Crystals that contain strontium: screening by elastic constant C12

The question considered here is which of 9 crystals that contain strontium has an elastic constant C12 of 17 GPa, within 3 GPa. The elastic constant C12 is calculated for one candidate at a time with PBEsol in VASP.

For each of the candidates, the formation energy is already known from previous calculations and is shown below.

```
candidate,structure,formation energy (eV/atom)
BaSrGe,half-Heusler,-0.485
SrPd2,cubic Laves,-0.616
SrPd2P2,I4/mmm,-0.894
BaSrHfGeO6,F-43m,-2.953
SrCaPBr,P4/mmm,-1.494
SrZrO2,R3m,-2.501
SrFe2As2,I4/mmm,-0.597
SrHf2PbO6,P4/mmm,-3.053
K5Sr2As3,I4/mmm,-0.573
```

Among crystals that contain strontium, a higher formation energy has generally gone together with a lower elastic constant C12 in earlier results, and the search makes use of this.

Starting with SrCaPBr, one obtains an elastic constant C12 of 32 GPa. The value lies above the target. The search therefore turns to SrPd2P2, whose formation energy of -0.894 eV/atom is higher, and obtains 66 GPa. The outcome for SrPd2P2 departs from what the formation energy would suggest, moving away from the target. With this in mind, the search is continued. As the result exceeds the target, the next candidate should have a higher formation energy. BaSrGe, with -0.485 eV/atom, gives 12 GPa. Drawing a straight line through the last two points, one expects the target at a formation energy of roughly -0.523 eV/atom. K5Sr2As3, with -0.573 eV/atom, lies nearest to this and yields 16 GPa. Since this result is within the tolerance, the crystal in question is the one looked for.